For 12 crystals that contain zinc, the question is which one has a formation energy of −2.52 eV/atom within 0.10 eV/atom. Runs use MACE-MPA-0 with MACE, one crystal at a time.

Earlier calculations provide the mean nearest-neighbour distance for all candidates, as shown here.

| candidate | mean nearest-neighbour distance (Å) |
|---|---|
| Zn2PdPtO4 (R-3m) | 1.982 |
| La2ZnNiSb4 (P-4m2) | 2.953 |
| Zn5TeSe2S2 (Imm2) | 2.454 |
| Mg4ZnO5 (I4/mmm) | 2.124 |
| Mn3Zn4Re (P4/mmm) | 2.606 |
| Ti2ZnCdO6 (R3) | 1.939 |
| MgZn3Hg2Se6 (P1) | 2.534 |
| ZnBe3TeSe2S (Cm) | 2.262 |
| HfZn2GeO6 (R3) | 1.958 |
| ZnPbAsP (P3m1) | 2.530 |
| ZnHgSe2 (Pna2_1) | 2.543 |
| Ba2Ca2ZnPd3O8 (P4/mmm) | 2.141 |

Earlier results for crystals that contain zinc show that those with a larger mean nearest-neighbour distance mostly have a higher formation energy. This trend guides the choice of candidates, and it applies only to crystals that contain zinc. A first calculation for ZnHgSe2 yields −0.46 eV/atom. The next candidate, Ti2ZnCdO6, has a smaller mean nearest-neighbour distance of 1.939 Å and gives −2.47 eV/atom. This crystal is the one that was looked for. No further candidates are checked.